ZrO2 (P4_2/nmc): adjusting shear strain between [001] and [100] to obtain a required mean nearest-neighbour distance

The aim is to find the shear strain between [001] and [100] at which ZrO2 (P4_2/nmc) attains a mean nearest-neighbour distance of 2.073 Å (tolerance 0.001 Å). Calculations with PBE in VASP are used to answer this. Results can be obtained at 0, +1.5, +3 and +4.5 %. Intermediate or additional settings are not available.

A first calculation is made at +1.5 %, with the result 2.077 Å.

This is too high. As a single run does not show which direction to take, a second run is made at +3 %. It gives 2.073 Å.

With this result inside the tolerance, the search stops.